Locating a crystal with a set volume per atom among crystals that contain nitrogen

Which of 9 crystals that contain nitrogen has a volume per atom of 10.73 Å³, within 0.40 Å³? The volume per atom is calculated with PBE in the unnamed code, one candidate at a time.

For all candidates the mean atomic mass is known and listed below.

| candidate | mean atomic mass (u) |
|---|---|
| ZrTi2N3 (P-3m1) | 38.16 |
| TaAl5N6 (P4/mmm) | 33.33 |
| ZnSnN (P4/mmm) | 66.03 |
| Zr3AlN4 (I4/mmm) | 44.59 |
| C3BrN (R-3c) | 25.99 |
| Al6N (P-3m1) | 25.13 |
| ZnSn2N2 (Cmmm) | 66.16 |
| HfMnN2 (Cmmm) | 65.36 |
| Si7N8O2 (P1) | 20.04 |

For crystals that contain nitrogen, earlier results link a higher mean atomic mass to a larger volume per atom in most cases. The choice follows this rule.

Starting with Zr3AlN4 gives a volume per atom of 11.46 Å³. The value lies above the target, so ZrTi2N3 is chosen for its lower mean atomic mass, 38.16 u. It yields 10.43 Å³. That is close enough to the target, and this crystal is the one looked for.